The task is to find the biaxial strain in the (001) plane that gives NaLiSe (half-Heusler) a density of 2.597 g/cm³ within 0.004 g/cm³. Each run is a PBE calculation in CP2K 2026.2. The set of possible settings is fixed: -2.25, -1.5, -0.75 and 0 %.

Starting at -2.25 %, the result is 2.685 g/cm³. So far the value is too high. The next setting follows from the fact that stretching a crystal usually lowers its density, which points to -0.75 %. Its result is 2.627 g/cm³. The straight line through the two most recent points crosses the target at about +0.03 %. Running at 0 %, the nearest option, gives 2.598 g/cm³. With this result inside the tolerance, the search is complete after three runs.

The table below lists every run from the steps above in chronological order.

```
strain (%)  density (g/cm³)
-2.25                 2.685
-0.75                 2.627
0                     2.598
```